The task is to find the strain along [100] under uniaxial stress that brings the volume per atom of Bi2Sb2Te5S (Pm) to 31.849 Å³, within 0.020 Å³. Each run is a calculation with PBE+D3(BJ) in CP2K 2026.2. Calculations are available only at the following settings: 0, +1.5, +3 and +4.5 %.

At 0 %, the starting point, the value is 31.557 Å³.

The current value is too low. We recall that stretching a crystal usually gives it more volume. This points to +1.5 % as the next setting, and the calculation gives 31.707 Å³.

A linear estimate from the last two results points to about +2.9 %. We take the closest setting, +3 %, and obtain 31.854 Å³.

This is within the tolerance. No further run is needed.